The aim was to find the pressure for which the lattice parameter a of NaLuTi2O6 (Amm2) equals 7.63 Å within 0.01 Å. All runs used PBE in VASP. Calculations are available only at the following settings: 0, 2.5, 5 and 7.5 GPa.

The first run, at 5 GPa, gives 7.66 Å.

Because pressure usually shortens the lattice parameters, a value that is too high indicates on which side the target lies. The next run was therefore made at 7.5 GPa and yielded 7.63 Å. The result is within the tolerance, so no further runs were required.